### Search over strain along [001] under uniaxial stress for a chosen band gap of SnSeS (P2/m)

This search determined the strain along [001] under uniaxial stress at which the band gap of SnSeS (P2/m) equalled 0.38 eV within 0.01 eV, using LDA in FLEUR. The geometries used here came from an earlier relaxation with PBE+D3(BJ). At no setting other than 0, +1, +2 and +3 % was a run possible.

A first calculation at 0 % yielded 0.56 eV. At the outermost setting, the first run had returned a value above the target. The search continued on the one remaining side with +1 %, which gave 0.51 eV.

The straight line through the two most recent results crossed the target near +3.6 %. At +3 %, the nearest available setting, the result was 0.38 eV. The target of 0.38 eV was thereby met within the tolerance, and the search ended after three runs.